Calculations with PBEsol in VASP are used to locate the thickness of a film with (11-20) faces at which the surface energy of AlBSbN (R3m) reaches 0.72 J/m² to within 0.01 J/m². Runs are limited to 5.1, 6.8, 8.5 and 10.2 Å, and no intermediate settings are available.

We begin at 10.2 Å, which gives 0.48 J/m². At the extreme setting used first, the value was too low. Settings on one side are therefore the only ones left, and 8.5 Å was tried next. It gave 0.53 J/m². The direction was correct, but the step was not large enough, so a run at 6.8 Å follows. It yields 0.58 J/m². The last step went the right way but not far enough, so the next run is at 5.1 Å, further on. It gives 0.72 J/m². The result is within the tolerance of the target value, so no further runs are needed.